Among 13 crystals that contain potassium, the task is to find a crystal whose mean nearest-neighbour distance is 2.02 Å to within 0.06 Å. The mean nearest-neighbour distance is calculated with r2SCAN, in GPAW, candidate by candidate.

Each candidate's mean atomic mass is known in advance:

```
candidate	mean atomic mass (u)
K2CuSbI6 (Fm-3m)	102
KLiTe2 (P6_3/mmc)	75
KSrGeO3F (P-6m2)	38
K2Au3 (Immm)	134
K2SrC2O6 (R-3m)	26
KSn2 (cubic Laves)	92
KLaZrHfO6 (I-4)	54
K2CdSiS4 (I-42m)	43
RbKCa2F6 (Fm-3m)	32
KClO3 (R3m)	25
K2S (antifluorite)	37
CsK2Sb (Heusler)	83
RbK2SbCl6 (Fm-3m)	50
```

The choice is guided by earlier results for crystals that contain potassium: where the mean atomic mass is higher, the mean nearest-neighbour distance is mostly larger too.

Starting with KClO3, the calculated mean nearest-neighbour distance is 1.78 Å. That is too low. The next candidate has a higher mean atomic mass: KSrGeO3F (38 u), which gives 2.03 Å. This crystal is the one sought, and the search ends.